## Which biaxial strain in the (0001) plane gives ScGeSnSbSe5 (P3m1) the wanted band gap

For ScGeSnSbSe5 (P3m1), the biaxial strain in the (0001) plane giving a band gap of 0.267 eV within 0.020 eV is sought by calculation (rVV10, VASP). Available settings for the runs: -2, -1, 0, +1 and +2 %. No other values can be run.

First run at 0 %: 0.510 eV. Result too high, direction unknown from one point. Run at −1 % gives 0.395 eV. A linear estimate gives about −2.1 %. Run at −2 %, nearest possible: 0.256 eV. The target was 0.267 eV, and this result is within tolerance. Done.